**Screening of point defects in crystals that contain hafnium for a given maximum gap near the Fermi level**

From a set of 8 point defects in crystals that contain hafnium, a crystal with a maximum gap near the Fermi level of 1.53 eV, within 0.08 eV, is to be found. For this, r2SCAN calculations in GPAW 26.7.0 are carried out on one candidate after another. For each candidate, the distance to the site's neighbours has already been calculated. The values are as follows.

| candidate | crystal structure | defect | mean distance to neighbours (Å) |
|---|---|---|---|
| HfGeSn2O8 | Immm | Al-doped, cell of 24 atoms | 1.96 |
| HfCu2Te3 | C2/m | Ag-doped, cell of 24 atoms | 2.86 |
| HfGe3O8 | Cmmm | 12.5% N | 1.97 |
| HfSeS | – | I-doped, sheet, cell of 27 atoms | 3.02 |
| Hf3N4 | I-43d | Ge-doped, cell of 28 atoms | 2.56 |
| HfO2 | rutile | 12.5% F | 2.30 |
| BaHf2PbO6 | Pmm2 | 16.7% N | 2.23 |
| HfGe5N8 | I-4 | Sb-doped, cell of 28 atoms | 2.13 |

Earlier results show a trend for point defects in crystals that contain hafnium: those with a larger distance to the site's neighbours mostly have a smaller maximum gap near the Fermi level. Candidates are chosen with this in mind.

The first calculation concerns HfGe3O8 with 12.5% N. Its maximum gap near the Fermi level comes out at 2.20 eV. This is above the target, so a crystal with a larger distance to the site's neighbours is taken next. The choice is BaHf2PbO6 with 16.7% N, whose distance to the site's neighbours is 2.23 Å, and it gives 1.51 eV. The crystal thus meets the target of 1.53 eV, and the search concludes.